**SrTiO3 (cubic perovskite): setting the mean nearest-neighbour distance by biaxial strain in the (001) plane**

The task: find the biaxial strain in the (001) plane at which the mean nearest-neighbour distance of SrTiO3 (cubic perovskite) comes to 2.0912 Å, within 0.0010 Å. The runs use LDA in VASP. Only a limited set of settings is available. It consists of -1.6, -0.8, 0, +0.8 and +1.6 %.

We start at −1.6 %. The result is 2.0672 Å. Our value is too low. Because stretching a crystal usually moves its atoms apart, the search moves toward −0.8 %. That run gives 2.0790 Å.

A straight line through the last two runs reaches the target near +0.03 %. The closest available setting is 0 %. It gives 2.0908 Å. The result matches 2.0912 Å within the tolerance. We stop here.